Among 14 crystals that contain vanadium, the search is for a crystal with a formation energy of −0.5128 eV/atom, allowing 0.0600 eV/atom. Each candidate's formation energy is computed in turn with r2SCAN in the unnamed plane-wave code.

For each candidate, the mean nearest-neighbour distance is already known from previous calculations:

```json
[
  {"candidate": "ZrVN2Cl", "structure": "I-4m2", "mean nearest-neighbour distance (Å)": 2.06},
  {"candidate": "V3Fe3Sn2", "structure": "P-6m2", "mean nearest-neighbour distance (Å)": 2.55},
  {"candidate": "Ta2VN3", "structure": "R32", "mean nearest-neighbour distance (Å)": 2.17},
  {"candidate": "NbVNi4", "structure": "Pmmn", "mean nearest-neighbour distance (Å)": 2.51},
  {"candidate": "Ta3Nb4VC8", "structure": "Cm", "mean nearest-neighbour distance (Å)": 2.21},
  {"candidate": "TaVMoC2", "structure": "R3m", "mean nearest-neighbour distance (Å)": 2.11},
  {"candidate": "Ti2V2WMo", "structure": "C2/m", "mean nearest-neighbour distance (Å)": 2.67},
  {"candidate": "VRu", "structure": "CsCl type", "mean nearest-neighbour distance (Å)": 2.59},
  {"candidate": "V2Co", "structure": "I4/mcm", "mean nearest-neighbour distance (Å)": 2.40},
  {"candidate": "VCu3", "structure": "Pmmn", "mean nearest-neighbour distance (Å)": 2.50},
  {"candidate": "TiTaV2Ge2", "structure": "P4mm", "mean nearest-neighbour distance (Å)": 2.58},
  {"candidate": "NbV3", "structure": "P4/mmm", "mean nearest-neighbour distance (Å)": 2.66},
  {"candidate": "Zr2VWO8", "structure": "Cmmm", "mean nearest-neighbour distance (Å)": 1.98},
  {"candidate": "Zr2Ta2VN5", "structure": "P-6m2", "mean nearest-neighbour distance (Å)": 2.20}
]
```

The choice of candidates is guided by a trend seen in earlier results for crystals that contain vanadium, in which a larger mean nearest-neighbour distance is mostly accompanied by a higher formation energy. Beginning with Ta3Nb4VC8, the formation energy is found to be −0.2511 eV/atom. The last result lies above the target, which points to a crystal with a smaller mean nearest-neighbour distance. TaVMoC2, at 2.11 Å, produces −0.4723 eV/atom. That matches the target of −0.5128 eV/atom, so this crystal is the one being looked for.